For Ba2SO (R-3m), the biaxial strain in the (0001) plane is sought at which the volume per atom equals 25.31 Å³ within 0.04 Å³. The search uses LDA as implemented in Quantum ESPRESSO. Calculations can be run only at the following settings: -1, 0, +1 and +2 %.

Run one is made at 0 % and gives 25.08 Å³. The value so far is too low. Since stretching a crystal usually gives it more volume, the next setting lies on the side this indicates, and +2 % gives 25.58 Å³. A straight line through the last two runs reaches the target at about +0.9 %. The nearest available setting is +1 %, which gives 25.33 Å³. The target is reached to within tolerance, and the search ends.